**Pressure and the density of Hf (P6/mmm): locating a target value**

We want the density of Hf (P6/mmm) to be 14.21 g/cm³, within 0.07 g/cm³. The question is which pressure gives this. Calculations with PBEsol in the unnamed plane-wave code answer it. The allowed settings are -2, -1, 0, 0.3, 1.5, 3, 5, 7.5 and 10 GPa. We cannot run a calculation at any other setting.

We start at 5 GPa. The result is 14.44 g/cm³.

The value so far is too high. We know that pressure raises the density. So the next setting is 3 GPa, on the side this points to. It gives 14.21 g/cm³. The result lies within the tolerance. We are done after two runs.